### Selecting a candidate by minimum direct gap from crystals of three elements

Target: a minimum direct gap of 1.08 eV, within 0.20 eV, among 10 crystals of three elements. Each candidate is calculated in turn with LMBJ in VASP. Prior to the calculations, each structure was relaxed with r2SCAN. Listed below is the mean atomic mass of each candidate, known in advance.

```json
[
  {"candidate": "SrCa2O3", "structure": "Immm", "mean atomic mass (u)": 36},
  {"candidate": "MgCd3O4", "structure": "P-4m2", "mean atomic mass (u)": 53},
  {"candidate": "TaNbN2", "structure": "Pc", "mean atomic mass (u)": 75},
  {"candidate": "In2GeTe", "structure": "I-42d", "mean atomic mass (u)": 107},
  {"candidate": "GaAlAs2", "structure": "Pmn2_1", "mean atomic mass (u)": 62},
  {"candidate": "Ga3In2N5", "structure": "I-4m2", "mean atomic mass (u)": 51},
  {"candidate": "AlAgTe2", "structure": "I-42d", "mean atomic mass (u)": 98},
  {"candidate": "Ga3As2P", "structure": "I-4m2", "mean atomic mass (u)": 65},
  {"candidate": "NbRhSi", "structure": "half-Heusler", "mean atomic mass (u)": 75},
  {"candidate": "Zr3HfO8", "structure": "R-3m", "mean atomic mass (u)": 48}
]
```

Among crystals of three elements, a higher mean atomic mass has mostly gone with a smaller minimum direct gap in earlier results, and the search uses this as a guide.

1. The first candidate is Ga3As2P, and its minimum direct gap comes out as 1.92 eV.
2. The value is above target. A higher mean atomic mass should help, so TaNbN2 (mean atomic mass 75 u) was run next and gives 0.98 eV.

Since this crystal fits, the search stops after two runs.